Task: find the biaxial strain in the (0001) plane at which the Fermi velocity of NiCu (R-3m) reaches 3.65 ×10⁵ m/s, within 0.02 ×10⁵ m/s. Each run calculates the Fermi velocity with PBEsol in VASP 6.6.1. Calculations can be run at -3.6, -2.4, -1.2 and 0 % and at no other settings.

A first run at 0 % yields 3.54 ×10⁵ m/s.
Result of the first run, at the edge of the range: too low. The search therefore moves to the only side left and runs -2.4 %, obtaining 3.79 ×10⁵ m/s.
Drawing a straight line through the last two runs puts the target at about -1.1 %. The run at -1.2 %, nearest to it, gives 3.65 ×10⁵ m/s.
This meets the target 3.65 ×10⁵ m/s within the tolerance. The search ends here, after three runs.